Which of 12 crystals that contain sulfur has a longitudinal speed of sound of 3.09 km/s, within 0.20 km/s? We calculate the longitudinal speed of sound with PBE in VASP 6.6.1, one candidate at a time. For all candidates, the mean atomic mass is known in advance:

| candidate | structure | mean atomic mass (u) |
|---|---|---|
| MgZnCd2Se2S2 | Fmm2 | 67.07 |
| Pb3TeSeS | P3m1 | 143.37 |
| BeS | zinc blende | 20.54 |
| ZnHg2Te2S | Cm | 125.64 |
| MnS | rock salt | 43.50 |
| ZnCd3SeS3 | P3m1 | 72.22 |
| RbLiSO4 | P6_3 | 26.92 |
| Mg4Al6SO12 | I-43m | 21.01 |
| K2BaS2 | P-3m1 | 55.93 |
| CeS | rock salt | 86.09 |
| Na2S | antifluorite | 26.01 |
| HfSO | P2_13 | 75.52 |

Among crystals that contain sulfur, a higher mean atomic mass has mostly gone with a lower longitudinal speed of sound in earlier results. This guides which candidate to try next. First, Na2S is calculated, with a result of 5.36 km/s. The value is too high. HfSO, whose mean atomic mass is higher at 75.52 u, comes next and gives 5.20 km/s. Since the result is above the target, the next candidate should have a higher mean atomic mass. We choose Pb3TeSeS (143.37 u), which gives 3.22 km/s. The result is within the tolerance, so this is the crystal we were looking for.